Using r2SCAN in the unnamed code, we will calculate the elastic constant C11 of 12 crystals of space group I-4m2 that contain oxygen one by one until we find one at 253.59 GPa, allowing a deviation of 7.00 GPa. Since the formation energy of each candidate was calculated earlier, we can list it right away:

| candidate | formation energy (eV/atom) |
|---|---|
| LaNbSiGeO8 | -2.7300 |
| Li2LuInO4 | -2.5495 |
| ZrGeO4 | -2.6344 |
| LaNbSi2O8 | -3.0181 |
| LuNbSi2O8 | -3.1604 |
| LaTaSi2O8 | -3.0794 |
| ZrHfO4 | -3.7335 |
| HfSi2SnO8 | -2.8780 |
| LuNbGe2O8 | -2.5271 |
| Li2ScInO4 | -2.5825 |
| LuNbSiGeO8 | -2.8473 |
| ZrHfSi2O8 | -3.4377 |

For crystals of space group I-4m2 that contain oxygen, earlier results show a common pattern: when the formation energy is higher, the elastic constant C11 is mostly lower. Let's use that to pick candidates.

The first candidate is Li2LuInO4, and its elastic constant C11 comes out as 199.97 GPa.

This is too low, so a crystal with a lower formation energy is taken next: LuNbSiGeO8, with -2.8473 eV/atom. It gives 391.49 GPa.

Using a straight line through the two latest results, the estimate is a formation energy of about -2.6329 eV/atom. Of the candidates left, ZrGeO4 (-2.6344 eV/atom) is closest, and its result is 317.31 GPa.

Because the result is too high, we choose Li2ScInO4, whose formation energy of -2.5825 eV/atom is higher. Its result is 256.94 GPa.

This crystal matches the target, which ends the search after four runs.